Calculations with LDA, run in GPAW, were set up to find the biaxial strain in the (0001) plane at which the band gap of BeO (wurtzite) reached 6.848 eV, give or take 0.040 eV. All crystal structures had been relaxed beforehand using PBE. Only a fixed set of settings was available for the simulations: 0, +1.2, +2.4 and +3.6 %.

The initial run was made at 0 % and gave 7.323 eV. The first run had used the setting at one end of the range, and its value came out too high. That left only settings on one side, so the next run used +1.2 %, which gave 7.072 eV. A straight line through the last two runs reached the target at about +2.3 %. The nearest available setting was +2.4 %, which gave 6.827 eV. That was close enough to 6.848 eV, and the search ended after three runs.

The following table gathers the runs described so far, from first to last.

```json
[
  {"strain (%)": 0, "band gap (eV)": 7.323},
  {"strain (%)": 1.2, "band gap (eV)": 7.072},
  {"strain (%)": 2.4, "band gap (eV)": 6.827}
]
```